For Cd2SeS (R3m), the biaxial strain in the (0001) plane that gives a maximum zone-centre phonon frequency without LO shift of 277.40 cm⁻¹, within 0.60 cm⁻¹, is sought here with PBEsol in GPAW 26.7.0. The accessible settings are limited to -3, -2, -1 and 0 %, and no intermediate values can be run.

A first run at 0 % yields 264.73 cm⁻¹. Because the opening run used the extreme setting and fell short of the target, the remaining options all lie on one side of it. Next in line is -2 %, with a result of 272.52 cm⁻¹.

The last two runs, joined by a straight line, put the target near -3.3 %. -3 % is the closest available setting and gives 277.19 cm⁻¹. That result lies within the tolerance, so the search stops here after three runs.